**Searching crystals of space group Cmmm that contain platinum for a target density**

The search covers 14 crystals of space group Cmmm that contain platinum. The goal is a density within 0.200 g/cm³ of 12.629 g/cm³, computed with PBE in VASP 6.6.1 for one candidate after another. The mean atomic mass of each candidate is known in advance and given below.

| candidate | mean atomic mass (u) |
|---|---|
| SrPd3Pt2 | 133 |
| PtOsO4 | 75 |
| MnFe6Pt | 73 |
| LaNiPt4 | 163 |
| PtIrO4 | 75 |
| CoNiPdPt | 105 |
| SrPd4Pt | 118 |
| NiPtRu2 | 114 |
| Co2NiPt | 93 |
| PtRhO4 | 60 |
| CaAg2Pt3 | 140 |
| CoPt3Si8 | 72 |
| Fe2Ni3Pt3 | 109 |
| PtRuO4 | 60 |

Earlier results for crystals of space group Cmmm that contain platinum show that those with a higher mean atomic mass mostly have a higher density. This guides the choice. For PtRuO4, the first candidate, the calculated density is 9.084 g/cm³. The value is too low. Moving to a higher mean atomic mass, we take NiPtRu2, whose mean atomic mass is 114 u, and obtain 13.862 g/cm³. A linear estimate from the last two results places the target near a mean atomic mass of 100 u. The closest candidate left is CoNiPdPt, at 105 u, which yields 12.943 g/cm³. The value is too high. Moving to a lower mean atomic mass, we take Co2NiPt, whose mean atomic mass is 93 u, and obtain 12.537 g/cm³. This is the crystal the search was looking for. It took four runs.